### Target volume per atom of WMoSi4 (P2) reached through the strain along [100] under uniaxial stress

At which strain along [100] under uniaxial stress does the volume per atom of WMoSi4 (P2) come to 13.240 Å³, within 0.020 Å³? This is determined with PET-OMat-S+D3(BJ) in UPET 0.3.1. Calculations are available for 0, +1.5, +3 and +4.5 % only.

A first run at 0 % gives 13.121 Å³.

The result is too low, and stretching a crystal usually gives it more volume. The next setting is therefore +3 %, for which 13.355 Å³ is obtained.

A linear estimate from the last two runs places the target at about +1.5 %, so the nearest available setting, +1.5 %, is used. It gives 13.237 Å³.

With this, the tolerance is satisfied. In total, three runs were made.